At what biaxial strain in the (11-20) plane would the in-plane stress of Cu (hcp) reach 4.97 GPa, within 0.50 GPa? Calculations with PET-OMat-S in UPET were used to find out. Only a fixed set of settings was available for the simulations: -2.4, -1.2, +1.2 and +2.4 %.

A first calculation at +1.2 % yielded 2.60 GPa. The value so far was too low. Since more stretching needs more tensile stress, the next run used +2.4 %, which gave 5.23 GPa. That settled it. The result lay within the tolerance, and two runs had been enough. Interpolating between the runs, exactly 4.97 GPa would have been reached at about +2.28 %.